Which of 14 crystals that contain silicon has a minimum direct gap of 4.837 eV, within 0.200 eV? This was determined by calculating the minimum direct gap of one candidate at a time in VASP 6.6.1 with PW91. Prior to these calculations, the geometries were relaxed using another method, PBEsol.

The known values of mean atomic mass for all candidates are given in the following table.

```
candidate	mean atomic mass (u)
TiSi2O6 (C222)	22
Si2GeO6 (C222)	25
HfSiO4 (I4_1/amd)	45
Cd4SiS6 (Cc)	61
Zn4SiS6 (Cc)	44
Si3N4 (P31c)	20
Si3Ge (R3m)	39
SiO2 (C2/c)	20
SiGeO4 (P2_1/c)	27
SnSiO4 (P-42_1m)	35
Hg4SiS6 (Cc)	93
Si5Ge3 (P3m1)	45
Si3GeC2 (C222_1)	30
SiGe4 (C2/m)	64
```

Previous results on crystals that contain silicon were used as a guide. For these, a higher mean atomic mass has mostly been accompanied by a smaller minimum direct gap.

The first candidate is TiSi2O6, for which a minimum direct gap of 4.258 eV is obtained. This is too low, so a crystal with a lower mean atomic mass is taken next: Si3N4, with a mean atomic mass of 20 u. It gives 4.761 eV. This crystal meets the tolerance and is the one that was looked for.